Which of the crystals of space group Cm has the wanted shear modulus

Among 9 crystals of space group Cm, we want one with a shear modulus of 22.02 GPa, give or take 3.00 GPa. The calculations use PET-MAD-S 1.6+D3(BJ) in UPET and treat one candidate per run.

Earlier calculations have already provided the mean nearest-neighbour distance of these candidates. They are listed here.

```
candidate,mean nearest-neighbour distance (Å)
YScN2,2.29
HfTi2Si3C6,1.93
Mo3Se2S4,2.43
BiSb3Te4S2,2.88
Bi3SbTe3Se2S,2.88
In3SbSe4S2,2.64
NbReMoS6,2.40
Ga2In3Sb5,2.71
Hf2TiSnS8,2.50
```

Among crystals of space group Cm, a larger mean nearest-neighbour distance has mostly gone with a lower shear modulus in earlier results, and the search uses this to choose the next candidate.

For the first candidate, YScN2, the calculation gives 138.21 GPa.

The result is above the target. We move to a crystal with a larger mean nearest-neighbour distance, BiSb3Te4S2 at 2.88 Å, and obtain 17.88 GPa.

That is too low, so the next candidate has a smaller mean nearest-neighbour distance: Ga2In3Sb5, with 2.71 Å. It gives 23.77 GPa.

Its result is within the tolerance, so the search stops here with this crystal as the answer.